# Searching crystals of three elements for a given Fermi velocity

One at a time, 11 crystals of three elements are calculated with PBE+SOC in VASP until one has a Fermi velocity of 9.365 ×10⁵ m/s, within 0.300 ×10⁵ m/s. Before these calculations, each structure was relaxed using PBEsol. Known in advance for every candidate is its mean atomic mass, given here.

| candidate | structure | mean atomic mass (u) |
|---|---|---|
| WSiGe | I4mm | 94.9 |
| GePb2C | R3m | 124.8 |
| Si2GeC | R3m | 35.2 |
| GeSn2C | R3m | 80.5 |
| GeSn2C | Pmm2 | 80.5 |
| BSbN2 | P3m1 | 40.1 |
| SrPtSb | P-6m2 | 134.8 |
| ZrMoN2 | P-3m1 | 53.8 |
| InAgAu | half-Heusler | 139.9 |
| Ti2AuPd | Pmm2 | 99.8 |
| InCuAu | half-Heusler | 125.1 |

Earlier results suggest a rule for crystals of three elements. Those with a higher mean atomic mass mostly show a higher Fermi velocity, and the next candidate is picked accordingly. For GePb2C, the first candidate, the Fermi velocity is 4.996 ×10⁵ m/s. Too low. The next candidate should have a higher mean atomic mass, so InAgAu (139.9 u) is tried. It gives 11.070 ×10⁵ m/s. Linear estimate from the last two results: a mean atomic mass of about 135.7 u. The closest remaining candidate is SrPtSb, at 134.8 u. It gives 5.954 ×10⁵ m/s. The search ended without a match. The results so far and the rule guiding the search put the mean atomic mass of the wanted crystal between 134.8 u and 139.9 u. No untried candidate falls in that range. The closest result was that of InAgAu, at 11.070 ×10⁵ m/s.